### Matching a target mean nearest-neighbour distance within a set of crystals of space group P2/m

We search 12 crystals of space group P2/m for one with a mean nearest-neighbour distance of 3.667 Å to within 0.020 Å, running PBE calculations in VASP 6.6.1 one candidate at a time.

For every candidate, the mean atomic mass is already known and listed here.

| candidate | mean atomic mass (u) |
|---|---|
| TiMo7 | 90 |
| IrMoTe2Se2 | 117 |
| Sc7AlN8 | 28 |
| NiMo | 77 |
| Li3CuB4C4 | 15 |
| Cs2InTlI4 | 137 |
| WMo3N4 | 66 |
| Hf5Nb3N8 | 80 |
| Sc7InN8 | 34 |
| FeNi2Pt | 92 |
| Ni5Pt | 81 |
| Ba4SnPbO8 | 72 |

For crystals of space group P2/m, earlier results suggest a simple guide: a higher mean atomic mass usually comes with a larger mean nearest-neighbour distance.

Our first calculation is for WMo3N4, and it gives a mean nearest-neighbour distance of 2.177 Å.

With the result below the target, the next choice is Cs2InTlI4, which has a higher mean atomic mass of 137 u. Its result is 3.670 Å.

That matches the target of 3.667 Å, so this is the crystal we were looking for, found after two runs.